For ZnSb (Pbca), the pressure giving a mean nearest-neighbour distance of 2.545 Å within 0.004 Å is located with LDA calculations in SIESTA. Computations were restricted to 0, 2, 4, 6 and 8 GPa.

The first run, at 4 GPa, gives 2.561 Å. 8 GPa is chosen next because the value is too high and pressure usually brings the atoms closer together. It gives 2.526 Å. A linear estimate from the last two runs puts the target at about 5.8 GPa. The nearest setting available is 6 GPa, which gives 2.543 Å. This lies within tolerance, so the search stops after three runs.

The runs described above are summarized in the following table, in order of execution.

| pressure (GPa) | mean nearest-neighbour distance (Å) |
|---|---|
| 4 | 2.561 |
| 8 | 2.526 |
| 6 | 2.543 |